Which of 13 crystals that contain barium has a band gap of 2.5 eV, within 0.2 eV? Candidates are calculated one at a time with rev-vdW-DF2 in CP2K 2026.2. For the structures, a prior PBEsol relaxation was used. Below, each candidate with its mean atomic mass, which is known beforehand.

<table>
<tr><th>candidate</th><th>mean atomic mass (u)</th></tr>
<tr><td>Ba3NaN (P6_3/mmc)</td><td>89.8</td></tr>
<tr><td>BaMg2F6 (P-3m1)</td><td>33.3</td></tr>
<tr><td>BaCu2S2 (I4/mmm)</td><td>65.7</td></tr>
<tr><td>BaZnAsF (P4/nmm)</td><td>74.2</td></tr>
<tr><td>Ba3In2O6 (I4/mmm)</td><td>67.1</td></tr>
<tr><td>Ba3NbGa3Si2O14 (P321)</td><td>43.2</td></tr>
<tr><td>BaCa2F6 (P-3m1)</td><td>36.8</td></tr>
<tr><td>Ba2ZrTiO6 (P4mm)</td><td>51.0</td></tr>
<tr><td>BaScGa8 (C2/m)</td><td>74.0</td></tr>
<tr><td>Ba2TiSnO6 (Amm2)</td><td>53.7</td></tr>
<tr><td>BaCaTi2O6 (P4/mmm)</td><td>36.9</td></tr>
<tr><td>Ba2ScCu3O7 (Pmmm)</td><td>47.9</td></tr>
<tr><td>Ba3ZrSn2O9 (P4/mmm)</td><td>59.0</td></tr>
</table>

Among crystals that contain barium, a higher mean atomic mass has mostly gone with a smaller band gap in earlier results, so the choice is made with that in mind.

Starting with BaScGa8, the result is 0.0 eV. With the value too low, Ba2ZrTiO6 comes next for its lower mean atomic mass of 51.0 u, and it gives 2.4 eV. That matches the target within tolerance, and the search ends with this crystal.